# Finding the strain along [0001] under uniaxial stress that gives SiGe3C (R3m) the wanted volume per atom

For SiGe3C (R3m), the task is to tune the strain along [0001] under uniaxial stress until the volume per atom is 18.248 Å³ to within 0.020 Å³. The calculations were done with PET-OMat-S in UPET 0.3.1. We can only run at -3, -2, -1 and 0 %, which means the closest match among those is the best we can report.

The first run, at 0 %, gives 18.298 Å³. The current value is too high, and stretching a crystal usually gives it more volume. That makes -1 % the sensible next step. It gave 18.196 Å³. The target of 18.248 Å³ falls between the results for -1 % and 0 %, two neighbouring settings, yet neither one is close enough. 0 % comes nearest at 18.298 Å³. Interpolating linearly between them puts the target at roughly -0.5 %.